**Search among crystals that contain bismuth for a given density of states near the Fermi level**

Which of these 11 crystals that contain bismuth reaches a density of states near the Fermi level of 0.31 states/eV per atom within 0.01 states/eV per atom? Running them in turn with PBE+D3(BJ) in GPAW. Geometry came from an earlier relaxation with PBEsol, not with the method used here.

Mean atomic mass is already known for every candidate. Listed below.

| candidate | mean atomic mass (u) |
|---|---|
| AlInBi2 (Amm2) | 140 |
| GaInBiSb (R3m) | 129 |
| AuBi3 (P4/mmm) | 206 |
| Ga2AuBi3 (P6/mmm) | 161 |
| AuBiSe2 (P3m1) | 141 |
| Au3Bi2 (P-3m1) | 202 |
| CuBi (NiAs type) | 136 |
| BeGeBi2 (P3m1) | 125 |
| Ga2InBi2P (P3m1) | 117 |
| Cu4BiAs (P4mm) | 90 |
| LiAg2Bi (Heusler) | 108 |

For crystals that contain bismuth, a higher mean atomic mass mostly goes with a higher density of states near the Fermi level. That is from earlier results. We use it to pick the next candidate.

Started with BeGeBi2. Got 0.18 states/eV per atom. This is below the target, so a crystal with a higher mean atomic mass is next: AuBiSe2, with 141 u. It gives 0.26 states/eV per atom. From the last two results, a straight line points to a mean atomic mass of about 151 u. Ran Ga2AuBi3 (161 u): 0.48 states/eV per atom. End of search. Going by the results and the rule used, the mean atomic mass we want is between 141 u and 161 u. No candidate left to try is in that window. Nearest so far: AuBiSe2 (0.26 states/eV per atom).